Step by step: reaching a chosen Fermi velocity in TaSe2 (CdI2 type) by changing the biaxial strain in the (0001) plane

Here we search for the biaxial strain in the (0001) plane that gives TaSe2 (CdI2 type) a Fermi velocity of 5.21 ×10⁵ m/s, with a tolerance of 0.06 ×10⁵ m/s, by running rev-vdW-DF2 calculations in VASP. Runs are available at -2, -1, 0, +1 and +2 % and at no other settings.

A first calculation at 0 % yields 5.32 ×10⁵ m/s.

We are above the target, so we need a second point to see the trend. At -2 % we get 5.88 ×10⁵ m/s.

Wrong way. The next run goes to the other side, at +1 %, and yields 5.03 ×10⁵ m/s.

This search does not succeed. The neighbouring settings 0 % and +1 % give results on either side of the target of 5.21 ×10⁵ m/s, but both are outside the tolerance. The closer result belongs to 0 %, at 5.32 ×10⁵ m/s. Joining the two results with a straight line, we would expect the target at about +0.4 %.